### Screening crystals that contain scandium by mean nearest-neighbour distance

Find one of 12 crystals that contain scandium whose mean nearest-neighbour distance is 2.239 Å, within 0.030 Å. You compute the candidates one after another using CHGNet 0.3.0+D3(BJ) in the chgnet package. The table below lists the mean atomic mass of every candidate, which is already known.

| candidate | structure | mean atomic mass (u) |
|---|---|---|
| Sc2Ge2O7 | C2/m | 31.6 |
| Cs2ScAgCl6 | P4/mmm | 63.1 |
| Ca2ScNbO6 | I4/m | 31.4 |
| ScAlGaN3 | I4mm | 30.6 |
| Sc3Ga3WO12 | R3 | 37.9 |
| Ca2ScVO6 | I4/m | 27.2 |
| Sc3In3WO12 | R3 | 45.0 |
| Cs2ScInBr6 | Fm-3m | 90.5 |
| ScGa3N4 | P-43m | 38.8 |
| Sc3In5N8 | Cmm2 | 51.3 |
| ScGa2N3 | P6_3mc | 37.7 |
| ScAl3N4 | P-43m | 22.7 |

The choice follows a trend from earlier results for crystals that contain scandium. Where the mean atomic mass is higher, the mean nearest-neighbour distance is mostly larger as well. First you compute Cs2ScAgCl6 and get 2.732 Å. Too high, so you choose ScGa2N3, whose mean atomic mass is lower at 37.7 u. The calculation gives 1.969 Å. From a linear estimate, the target sits at a mean atomic mass of about 46.7 u. Sc3In3WO12, with 45.0 u, is the nearest candidate left and gives 2.025 Å. The value is too low. Next is Sc3In5N8, whose mean atomic mass of 51.3 u is higher, and the result is 2.136 Å. None of the untried candidates has a mean atomic mass between 51.3 u and 63.1 u, the range that the results and the search rule point to. The search therefore ends without a match after four runs. The closest value comes from Sc3In5N8: 2.136 Å.